Target: a density of 4.705 g/cm³ for In5CuSe4S4 (Cmm2), within 0.006 g/cm³. Setting varied: strain along [010] under uniaxial stress. Method: PBE in VASP 6.6.1. The data set covers -4.5, -3, -1.5 and 0 % and no other settings.

The search begins at 0 %, with a result of 4.670 g/cm³.

The value so far is too low. Since stretching a crystal usually lowers its density, the next run uses -3 %. It gives 4.749 g/cm³.

A straight line through the last two runs reaches the target at about -1.3 %. The nearest available setting is -1.5 %. It gives 4.708 g/cm³.

This is within the tolerance. The search ends here.

The following table gives every run in order.

```
strain (%)  density (g/cm³)
0                     4.670
-3                    4.749
-1.5                  4.708
```